### Zr2NiPt (Amm2): adjusting biaxial strain in the (001) plane to obtain a required strain normal to the plane

The strain normal to the plane of Zr2NiPt (Amm2) is to be brought to −1.8 %, within 0.2 %, by adjusting the biaxial strain in the (001) plane. All runs use PET-OMAD-S in UPET. Only the settings -1.5, -0.75, +0.75 and +1.5 % are accessible to the calculations.

A first calculation is made at +0.75 %, with the result −0.9 %. At this stage the result is too high. It is known that a crystal that is stretched in a plane usually gets thinner across it. The search therefore moves to +1.5 %, where the value is −1.8 %. The target is thereby reached within the tolerance, which ends the search after a total of two runs.